Problem: at which pressure does the lattice parameter a of SiGe4C3 (Pmm2) reach 3.3762 Å, within 0.0006 Å? I answer this with rev-vdW-DF2 calculations in VASP 6.6.1. For the calculations, I am limited to 0, 2, 4 and 8 GPa.

Starting at 2 GPa, I get 3.3792 Å. So far the value is too high. From physics, pressure usually shortens the lattice parameters. I therefore continue with 8 GPa, and the result is 3.3760 Å. That is close enough to the target of 3.3762 Å, and I stop. For exactly 3.3762 Å, interpolation between my runs gives about 7.63 GPa.